We look for a crystal among 16 crystals that contain bromine whose volume per atom is 28.9 Å³, within 0.8 Å³. The volume per atom is calculated with PBEsol, using VASP 6.6.1, for one candidate after the other.

Here are the candidates with their mean atomic mass, which is known in advance.

| candidate | mean atomic mass (u) |
|---|---|
| K10BrN3 (P-6m2) | 36.6 |
| Cs4CaPb3Br12 (Im-3m) | 107.6 |
| Cs2Ag2Br3Cl3 (Fmm2) | 82.8 |
| Zn2PBr (P-6m2) | 60.4 |
| PbBr2 (fluorite) | 122.3 |
| Cs3ScBr6 (Fm-3m) | 92.3 |
| MnGaSe2Br (P2/m) | 72.5 |
| Ag2BrCl (P3m1) | 82.8 |
| RbBr2Cl (P4/mmm) | 70.2 |
| AgBr (zinc blende) | 93.9 |
| LiBrF (I4/mmm) | 35.3 |
| Cs2Pb2Br3F3 (Pmm2) | 97.7 |
| Ag2SnBr4Cl2 (I4/mmm) | 80.6 |
| Cs2CdPbBr3Cl3 (Pmmm) | 93.1 |
| Zn6AsP2Br3 (P2) | 64.1 |
| RbPbBr3 (cubic perovskite) | 106.5 |

Among crystals that contain bromine, earlier results suggest that the volume per atom is mostly larger when the mean atomic mass is higher. The search makes use of this trend.

1. The search starts with MnGaSe2Br, which gives 23.6 Å³.
2. That is too low. Moving to a higher mean atomic mass, we take Cs3ScBr6, whose mean atomic mass is 92.3 u. Its result is 41.9 Å³.
3. The linear estimate from the last two results is a mean atomic mass of about 78.2 u. The closest remaining candidate is Ag2SnBr4Cl2, with 80.6 u, and it yields 25.8 Å³.
4. Too low. The next choice is Cs2Ag2Br3Cl3, with a higher mean atomic mass of 82.8 u, and it yields 28.8 Å³.

Since this is close enough to 28.9 Å³, we have found the crystal and stop here after four runs.